The question is at which share of K replaced by Na the lattice parameter a of K3TaNb2O9 (Amm2) reaches 3.92 Å, within 0.01 Å. I answered it with r2SCAN calculations in VASP 6.6.1. Only the following settings are available for the runs: 0, 33.3, 66.7 and 100 %.

At 33.3 % the result is 3.96 Å. Too high, but a single run doesn't show the trend. A second run at 66.7 % gives 3.94 Å. Moving on in the same direction, to 100 %, gives 3.92 Å. The result is within the tolerance around the target, which ends the search after three runs.